Question: which of 12 single layers has an electron affinity of 5.21 eV, within 0.07 eV? The electron affinity is calculated for one candidate at a time with r2SCAN+D3(BJ) in GPAW.

From earlier calculations, the band gap of each candidate is:

```
candidate,band gap (eV)
HfSn2S6,1.41
Mg3ICl5,5.86
BiBr3,3.36
NbSeSBr2,1.48
ZnPS3,2.72
Sb2TeSe2,1.04
Ga2GePbTe2,0.16
Cu2WS4,1.76
InSb2S4Cl,1.86
Pt2Se3S,1.63
Hf4TiSe10,0.43
GeSn3S8,1.51
```

As earlier results for single layers show, a larger band gap usually means a smaller electron affinity. Candidates are chosen with this in mind.

First up is GeSn3S8, at 5.43 eV. With the result too high, the search moves to InSb2S4Cl, whose band gap is 1.86 eV, a larger value. It yields 4.35 eV. A straight line through the last two results puts the target at a band gap of about 1.58 eV. Of the remaining candidates, Pt2Se3S comes nearest (1.63 eV), and it gives 4.44 eV. Search status: closed without a match. Based on the results so far and the rule guiding the search, the wanted crystal should have a band gap between 1.51 eV and 1.63 eV. None of the untried candidates falls in that range. The closest result was that of GeSn3S8, at 5.43 eV.